# Finding the biaxial strain in the (0001) plane at which Os (hcp) reaches a given density

For Os (hcp), a density of 22.443 g/cm³ is wanted, with a tolerance of 0.040 g/cm³. The biaxial strain in the (0001) plane is changed from run to run, and the density is calculated each time with PBEsol in SIESTA. Runs are restricted to a fixed set of settings, namely 0, +0.75, +1.5 and +2.25 %.

To begin with, a calculation is made at 0 %. It gives 22.704 g/cm³. A value that is too high has been obtained. As stretching a crystal usually lowers its density, the next run is made at +1.5 %. This run yields 22.219 g/cm³. A straight line through the last two runs reaches the target at about +0.81 %. The nearest setting available is +0.75 %, where 22.458 g/cm³ is obtained. The difference from the target, 22.443 g/cm³, is now within the tolerance, so the search can be ended.